The target is an effective electron mass of 0.049 mₑ, within 0.009 mₑ, among 11 crystals of two elements. Calculations with PBEsol in FLEUR MaX-R8.1 were done for one candidate at a time. Prior to the calculations reported here, each structure was relaxed with PBE.

The following table shows the band gap of each candidate, which was obtained in earlier calculations.

```
candidate,structure,band gap (eV)
MgH2,Pbcn,3.401
KI,CsCl type,3.143
CdTe,wurtzite,0.509
Al4C3,R-3m,1.259
AlN,zinc blende,3.179
Li2Te,antifluorite,2.387
LiBr,rock salt,4.743
AlH3,R-3c,2.030
Li2Se,antifluorite,2.841
AlP,wurtzite,1.846
GaN,wurtzite,1.668
```

The choice of candidates was guided by earlier results for crystals of two elements, in which a larger band gap is mostly accompanied by a larger effective electron mass.

1. First, Li2Te was calculated, and the result is 0.354 mₑ.
2. Since the result is too high, I moved to CdTe, whose band gap is smaller at 0.509 eV, and this gives 0.047 mₑ.

This is within the tolerance, so this crystal is the one that was being looked for.